The question is at which pressure the Fermi velocity of PdTe2 (CdI2 type) reaches 7.03 ×10⁵ m/s, within 0.04 ×10⁵ m/s. This is answered by calculations with r2SCAN in GPAW. It should be kept in mind that calculations are possible at 0, 1.5, 3 and 6 GPa and at no other settings.

At 0 GPa, a value of 6.62 ×10⁵ m/s is obtained. A result that is too low at the edge of the range leaves only one direction open. Accordingly, 1.5 GPa was chosen next, giving 6.85 ×10⁵ m/s. A straight line through the last two runs reaches the target at about 2.7 GPa. The nearest available setting is 3 GPa, which gives 7.04 ×10⁵ m/s. With this, the tolerance is satisfied and the search was stopped.